Which of 12 crystals that contain barium has a formation energy of -2.688 eV/atom, within 0.100 eV/atom? Candidates are calculated one at a time with PBEsol in VASP 6.6.1. We list the mean nearest-neighbour distance of the candidates in the table below. The values are taken from earlier calculations.

| candidate | structure | mean nearest-neighbour distance (Å) |
|---|---|---|
| BaSrSi4 | I-4m2 | 2.63 |
| BaCu2Se2 | I4/mmm | 2.65 |
| BaCdPt | P-6m2 | 2.96 |
| Ba2CaNb4PbO12 | I4/mmm | 2.18 |
| BaSrBrN | P2/m | 2.84 |
| BaLaMg4 | F-43m | 3.32 |
| Ba2ZrHfSe6 | P-3m1 | 2.83 |
| Ba2SrTi3O9 | Amm2 | 2.07 |
| BaZr2O5 | C2/m | 2.10 |
| BaMoO4 | I4_1/a | 1.93 |
| BaCa | CsCl type | 4.01 |
| Ba2MnZnO4 | P4/mmm | 2.11 |

The choice of candidates is guided by earlier results for crystals that contain barium. In these, the formation energy is mostly higher when the mean nearest-neighbour distance is larger.

1. The search starts with BaLaMg4, which gives -0.065 eV/atom.
2. This result is too high, so the next candidate should have a smaller mean nearest-neighbour distance. It is Ba2SrTi3O9, with a mean nearest-neighbour distance of 2.07 Å, and gives -3.267 eV/atom.
3. A straight line through the last two results puts the target at a mean nearest-neighbour distance of about 2.30 Å. Of the remaining candidates, Ba2CaNb4PbO12 comes nearest, with 2.18 Å. It gives -2.749 eV/atom.

The result agrees with the target of -2.688 eV/atom within the tolerance. This crystal is the one looked for.